## A target maximum zone-centre phonon frequency without LO shift among crystals that contain titanium

The task was to identify, among 12 crystals that contain titanium, a crystal with a maximum zone-centre phonon frequency without LO shift of 400 cm⁻¹ ± 30 cm⁻¹. I calculated candidates one by one using PET-MAD-S 1.6+D3(BJ) in UPET 0.3.1.

The table below lists the mean atomic mass of each candidate, which was already known.

| candidate | structure | mean atomic mass (u) |
|---|---|---|
| Rb4TiPtH12 | P-3m1 | 33.2 |
| TiSnS4 | P-3m1 | 49.1 |
| TiCdCl6 | C2 | 46.6 |
| Hf3TiS8 | P2/m | 70.0 |
| HfTiN2Cl2 | P2_1/m | 54.2 |
| TiPbCl6 | R3 | 58.5 |
| Hf3TiSe8 | C2/m | 101.3 |
| ZrHf2TiO8 | C222 | 52.0 |
| TiSn2Se2S4 | P3m1 | 63.5 |
| TiWO5 | I4mm | 44.5 |
| TiSnSe4 | P3m1 | 80.4 |
| TiSiC2 | P6_3mc | 25.0 |

I guide the choice by a trend seen in earlier results for crystals that contain titanium: those with a higher mean atomic mass mostly have a lower maximum zone-centre phonon frequency without LO shift.

My first calculation was for Hf3TiSe8. It gave 255 cm⁻¹. To bring the value up, I picked TiSnSe4, with a lower mean atomic mass (80.4 u), and got 298 cm⁻¹. A straight line through the last two results puts the target at a mean atomic mass of about 30.8 u. Of the remaining candidates, Rb4TiPtH12 comes nearest (33.2 u), and it gave 2164 cm⁻¹. By a linear estimate from the last two results, the target corresponds to a mean atomic mass near 77.8 u. The closest candidate left is Hf3TiS8, at 70.0 u. It gave 338 cm⁻¹. From a straight line through the last two results, the target lies at a mean atomic mass of about 68.8 u. The run for TiSn2Se2S4, the nearest remaining candidate at 63.5 u, gave 370 cm⁻¹. This is the crystal the search was meant to find, and no further candidates need checking.